Which of 15 crystals that contain lithium has a minimum direct gap of 4.18 eV, within 0.20 eV? We calculate the minimum direct gap one candidate at a time with PBE+U in GPAW. These calculations start from structures relaxed with PBEsol.

The mean atomic mass of each candidate is already known and listed below.

\begin{tabular}{lrr}
\hline
candidate & structure & mean atomic mass (u) \\
\hline
Li2TaSbO6 & R-3 & 41.3 \\
LiTaF3 & R-3 & 49.0 \\
CsLiNiF6 & F-43m & 34.7 \\
LiAlSn2O6 & R3 & 36.7 \\
Li8HfO6 & R-3 & 22.0 \\
Li2TaNbO6 & R-3 & 38.4 \\
Li2TaVO6 & R-3 & 34.2 \\
Li2BiSbO6 & R3 & 44.1 \\
Li2SiO3 & Cmc2\_1 & 15.0 \\
Li8PbO6 & R-3 & 23.9 \\
LiTa2AgO6 & R3 & 57.3 \\
LiVF3 & R-3 & 23.0 \\
Li2NbBiO6 & R3 & 41.2 \\
Li2TaAsO6 & R-3 & 36.6 \\
Li2VBiO6 & R3 & 37.0 \\
\hline
\end{tabular}

For crystals that contain lithium, a smaller minimum direct gap has mostly been found together with a higher mean atomic mass, and the selection relies on this. Starting with Li2VBiO6, we obtain a minimum direct gap of 1.42 eV. The value is too low. Next comes Li8HfO6, with a lower mean atomic mass of 22.0 u, giving 5.78 eV. A straight line through the last two results puts the target at a mean atomic mass of about 27.5 u. Of the remaining candidates, Li8PbO6 comes nearest (23.9 u) and gives 2.77 eV. To raise the result, the search moves to a lower mean atomic mass with LiVF3 (23.0 u), which gives 4.17 eV. The search concludes with this crystal, which matches the target.